### Looking through crystals that contain zinc for a target formation energy

We look for a crystal among 14 crystals that contain zinc whose formation energy is −2.0574 eV/atom, within 0.0700 eV/atom. The formation energy is calculated with PBEsol, using SIESTA 5.4.2, for one candidate after the other. The volume per atom of each candidate is known from earlier calculations and is listed below.

| candidate | volume per atom (Å³) |
|---|---|
| ZnSn3O4 (P-1) | 17.380 |
| ZnO (R3m) | 11.657 |
| ZnCdTe2 (R-3m) | 25.352 |
| Mg2ZnCdO4 (P4/mmm) | 10.716 |
| MgZn6CdO8 (Imm2) | 12.904 |
| Zn5Se2S3 (R3m) | 20.377 |
| BaZn2Si2 (Imm2) | 19.907 |
| MgZn3O4 (Cmc2_1) | 11.930 |
| Zn2CrAu (P4/mmm) | 14.423 |
| ZnS (P3m1) | 19.122 |
| Li2ZnGe (F-43m) | 14.009 |
| Zn3Cd2Te2Se3 (R3m) | 27.357 |
| NaLiZnS2 (I-4m2) | 18.427 |
| ZnCdW2O8 (P2) | 11.783 |

In earlier results for crystals that contain zinc, the volume per atom and the formation energy mostly rise together, so a larger volume per atom points to a higher formation energy. This guides the choice. The first candidate is ZnS, with a formation energy of −0.9071 eV/atom. Since the result is above the target, we look for a smaller volume per atom. Mg2ZnCdO4, at 10.716 Å³, gives −2.0164 eV/atom. Since this is close enough to −2.0574 eV/atom, we have found the crystal and stop here after two runs.